This search covers 11 crystals of space group Cmmm. The target is a band gap of 0.4 eV, within 0.1 eV. We run LDA in GPAW with local orbitals for one candidate at a time. Before these calculations, the structures were relaxed with a different method, PBE+D3(BJ).

Each candidate has a known mean atomic mass. You find it in the following table.

\begin{tabular}{lr}
\hline
candidate & mean atomic mass (u) \\
\hline
ScAuH4 & 41.0 \\
TiBr2F2 & 49.1 \\
InAuH4 & 52.6 \\
LiAlBr4 & 58.9 \\
LiScBr4 & 61.9 \\
SnBr2F2 & 63.3 \\
GaAuH4 & 45.1 \\
LiGaBr4 & 66.0 \\
HfBr2F2 & 75.3 \\
AlAuH4 & 38.0 \\
LiInBr4 & 73.6 \\
\hline
\end{tabular}

For crystals of space group Cmmm, earlier results show that a higher mean atomic mass mostly goes with a larger band gap. We use this to pick the next candidate. Candidate 1 is LiAlBr4. We get a band gap of 2.1 eV. The result is too high. Next comes a crystal with a lower mean atomic mass. We take AlAuH4 (38.0 u) and get 0.0 eV. A straight line through the last two results puts the target at a mean atomic mass of about 42.0 u. Of the crystals left, ScAuH4 comes nearest, with 41.0 u. It gives 0.0 eV. The result is too low. Next comes a crystal with a higher mean atomic mass. We take TiBr2F2 (49.1 u) and get 0.3 eV. The search ends here, after four runs. This is the crystal we looked for.